The aim is to find which of 13 crystals that contain platinum has a formation energy of -0.42 eV/atom within 0.01 eV/atom. Calculations with rVV10 in the unnamed code treat the candidates one after the other. We list the known mean atomic mass of the candidates below.

| candidate | mean atomic mass (u) |
|---|---|
| NbPt3Se4S4 (P2/m) | 94 |
| Pt2TeSe2S (P3m1) | 118 |
| TaPtTe4 (P2/m) | 148 |
| Pt3Se2S4 (P-3m1) | 97 |
| PtSnTe4 (P-3m1) | 137 |
| PtMoSe4 (P2/m) | 101 |
| PtTeSe (P-3m1) | 134 |
| PtSnSe4 (P-3m1) | 105 |
| PtSnS4 (P-3m1) | 74 |
| NbPtSe4 (P2/m) | 101 |
| TiPtSe2S2 (C2/m) | 78 |
| PtSnSe4 (P2/m) | 105 |
| VPt2S6 (C2/m) | 70 |

In earlier results for crystals that contain platinum, crystals with a higher mean atomic mass mostly show a higher formation energy. The search relies on this trend. VPt2S6 comes first, with a calculated formation energy of -0.56 eV/atom. To bring the value up, we move to NbPt3Se4S4, which has a higher mean atomic mass (94 u). Its result is -0.45 eV/atom. The value falls short of the target. We therefore choose Pt3Se2S4, whose mean atomic mass is higher at 97 u, and obtain -0.42 eV/atom. This makes it the crystal sought, and the search stops here.